Which crystal has a formation energy of −1.8215 eV/atom, within 0.1000 eV/atom? There are 9 crystals of space group R32 to choose from. We calculate the formation energy for one at a time, with PBEsol in VASP 6.6.1.

We already know the volume per atom of every candidate from earlier calculations. The values are as follows.

```
candidate	volume per atom (Å³)
Ta3Nb3Ge2	16.69
LaFe2BiO6	11.20
Co2NiRh3	12.27
ScGa3O6	10.21
Fe2Pt	12.85
RbBe2BO3F2	12.57
W3PN2	11.75
ZnIn5	24.09
AlGaB2O6	8.28
```

Among crystals of space group R32, a larger volume per atom mostly goes with a higher formation energy. This is known from earlier results, and it guides our choice.

First we calculate W3PN2. This gives −0.0969 eV/atom. This is too high. So we pick a crystal with a smaller volume per atom: AlGaB2O6, with 8.28 Å³. It gives −2.5260 eV/atom. Draw a straight line through the last two points. It meets the target near a volume per atom of 9.29 Å³. The closest remaining candidate is ScGa3O6 (10.21 Å³). The result is −2.3504 eV/atom. The result lies below the target. So we turn to LaFe2BiO6, which has a larger volume per atom of 11.20 Å³. Its value is −1.8808 eV/atom. This is the crystal sought. We found it after four runs.